Goal: find the strain along [110] under uniaxial stress at which the uniaxial stress of CaTiO3 (I4/mcm) reaches -4.57 GPa, within 0.40 GPa. Calculations with PBEsol in the unnamed code. Only -1.5, -0.75, +0.75 and +1.5 % are open for calculation.

First run at -0.75 % gives -2.22 GPa.

As more stretching needs more tensile stress, a value that is too high calls for a step toward -1.5 %. That run gives -4.56 GPa.

That meets the target of -4.57 GPa within tolerance. Search closed after two runs.